# Effect of thickness of a film with (111) faces on the mean nearest-neighbour distance of Cu3Pt (Cu3Au type)

At what thickness of a film with (111) faces does the mean nearest-neighbour distance of Cu3Pt (Cu3Au type) come to 2.5941 Å, within 0.0010 Å? Calculations with PET-OMat-S in UPET answer this. Values exist only at 4.2, 6.4, 8.5 and 10.6 Å, with no intermediate settings.

The search starts at 4.2 Å, with 2.5595 Å.

The next run uses 8.5 Å and gives 2.5947 Å. It lies on the only remaining side, because the first run, at an extreme setting, was too low. As this lies within the tolerance, no further runs are needed. The search took two runs.